At which share of Si replaced by Sn does Mg2Si (antifluorite) reach a mean nearest-neighbour distance of 2.7488 Å, within 0.0100 Å? Runs with PBE in GPAW answer this. The grid of settings is fixed at 0, 25, 50, 75 and 100 %, so every run has to use one of these.

At 100 % the result is 2.9456 Å.

Run one sat at the edge of the available settings and came out too high. With one side left to search, 75 % is next. Result: 2.8510 Å.

Drawing a line through the last two results gives about 48 %. At 50 % the result is 2.8191 Å.

Moving further in the same direction, to 25 %: 2.7876 Å.

Continuing past the last setting, 0 % gives 2.7531 Å.

This result is close enough to 2.7488 Å, and the search ends.